Which pressure gives Sr2MoO4 (I4/mmm) a lattice parameter a of 3.828 Å, to within 0.002 Å? We find out by calculating with LDA in SIESTA. The runs are limited to 0, 2, 4 and 6 GPa, and nothing in between.

We start at 0 GPa and get 3.854 Å.

Right now we are too high. Here the physics helps: pressure usually shortens the lattice parameters. That points us to 4 GPa, which gives 3.828 Å.

We are within the tolerance now, so we can stop. In total it takes two runs.